### Adjusting biaxial strain in the (010) plane to reach a target strain normal to the plane in Zr3HfN4 (Cmmm)

Target for this search: a strain normal to the plane of −0.637 % for Zr3HfN4 (Cmmm), within 0.060 %, set by choosing the biaxial strain in the (010) plane. The runs are done with PBE in VASP 6.6.1. For now, the runs are limited to the settings -1.6, -0.8, +0.8 and +1.6 %.

Starting at −1.6 %, the calculation gives 0.625 %.
The value so far is too high. Because a crystal that is stretched in a plane usually gets thinner across it, the next run uses +0.8 %, which gives −0.306 %.
Next, +1.6 % is chosen as the setting nearest to +1.65 %, where a straight line through the last two runs meets the target. It gives −0.610 %.
Being within the tolerance, this result concludes the search.

In the table that follows, each run described so far is listed in the order in which it was made.

```
strain (%),normal strain (%)
-1.6,0.625
0.8,-0.306
1.6,-0.610
```